# Locating a target effective electron mass among crystals that contain sulfur

Which of the 11 crystals that contain sulfur reaches an effective electron mass of 0.202 mₑ, within 0.010 mₑ? To answer this, r2SCAN+D3(BJ) calculations in VASP are run for one candidate at a time. Relaxation of the crystal structures had been done beforehand with PBE+D3(BJ). From earlier calculations, the minimum direct gaps of the candidates are as follows.

\begin{tabular}{lrr}
\hline
candidate & structure & minimum direct gap (eV) \\
\hline
GaIn3Se2S2 & P3m1 & 0.9 \\
Sn4Se5S3 & Pm & 1.1 \\
Al4Te2SeS & P3m1 & 1.8 \\
Sb6Te6Se2S & Cm & 0.4 \\
SbSI & Pnma & 1.9 \\
GeSn2Se4S2 & Cm & 0.7 \\
Al3Ga5Se6S2 & P3m1 & 1.5 \\
In4TeSe2S & P3m1 & 0.6 \\
In4Te2SeS & Cm & 0.5 \\
Sn3Se5S & R3 & 1.1 \\
BiSb3S6 & R3m & 0.4 \\
\hline
\end{tabular}

The choice draws on earlier results for crystals that contain sulfur: those with a larger minimum direct gap mostly show a larger effective electron mass.

The first candidate is SbSI, with an effective electron mass of 0.352 mₑ. With the result too high, Al3Ga5Se6S2 is chosen for its smaller minimum direct gap of 1.5 eV. It yields 0.627 mₑ. With Al3Ga5Se6S2, the result moves away from the target, so the minimum direct gap cannot be all that matters. The search proceeds. Since the result is above the target, the next candidate has a smaller minimum direct gap. The choice is Sb6Te6Se2S (0.4 eV), which gives 0.201 mₑ. This meets the target: Sb6Te6Se2S gives 0.201 mₑ, after three runs in all.